Searching among crystals of two elements for a wanted minimum direct gap

Here we search 8 crystals of two elements for one with a minimum direct gap of 2.130 eV, with a tolerance of 0.200 eV. Each step is an r2SCAN0 calculation in VASP for a single candidate. Before these calculations, the crystal structures had been relaxed with a different method, r2SCAN.

Before starting, it helps to list what we already know: the mean atomic mass of every candidate.

```
candidate	structure	mean atomic mass (u)
LaN	P6_3/mmc	76
MgSe	NiAs type	52
FeF2	P4_2/mnm	31
AlN	NiAs type	20
Si11Ge5	Pm	42
CdS	zinc blende	72
AlN	zinc blende	20
Al2Ru	Fddd	52
```

For crystals of two elements, earlier results suggest that a higher mean atomic mass usually goes with a smaller minimum direct gap. This helps us decide which candidate to try.

First up is MgSe, for which we obtain 4.596 eV. To bring the value down toward the target, we try LaN, with a higher mean atomic mass of 76 u. The result is 2.135 eV. This is within the tolerance of the target, so this crystal is the one we were looking for.